**Dependence of the band gap of GaCuSeS (Cc) on the biaxial strain in the (100) plane**

For GaCuSeS (Cc), the biaxial strain in the (100) plane is varied until the calculated band gap equals 1.252 eV within 0.009 eV. All runs use AM05+U in VASP. Calculations are available only at the settings -2.4, -1.2, 0, +1.2 and +2.4 %.

The initial run is made at 0 % and gives 1.167 eV. A second point is needed, as the value is too low but one run cannot show which way to go. At +1.2 %, the result is 1.078 eV.

A straight line through the last two runs reaches the target at about -1.1 %. The nearest available setting is -1.2 %, which gives 1.227 eV. A further step in the same direction is needed, as the target was not yet reached. At -2.4 %, the result is 1.250 eV. That result is within the tolerance, and the search is complete after four runs.